Question: which of 15 crystals of two elements has a density of 16.402 g/cm³, within 0.400 g/cm³? The density is calculated for one candidate at a time, with MACE-MPA-0 in MACE 0.3.16.

Known mean atomic masses of the candidates:

```
candidate   structure  mean atomic mass (u)
Si3Pb             R3m                  72.9
AlCo3           Fm-3m                  50.9
Zr3Pt        P6_3/mmc                 117.2
TaB2         I4_1/amd                  67.5
Ba3C         P6_3/mcm                 106.0
SiGe             C2/c                  50.4
LiIn             R-3m                  60.9
CaF2         fluorite                  26.0
SiGe4            C2/m                  63.7
RhSi             Pnma                  65.5
PtRh           P4/nmm                 149.0
CoRh            P-6m2                  80.9
AlAu             Pnma                 112.0
InAu2        P6_3/mmc                 169.6
Ni3Au      Cu3Au type                  93.3
```

Guide for the choice: in earlier results for crystals of two elements, mean atomic mass and density mostly rise together. The first calculation, for CoRh, gives 10.432 g/cm³. The result is below target. Next comes PtRh, whose mean atomic mass is higher at 149.0 u, and it gives 16.618 g/cm³. That matches. Search done after two runs.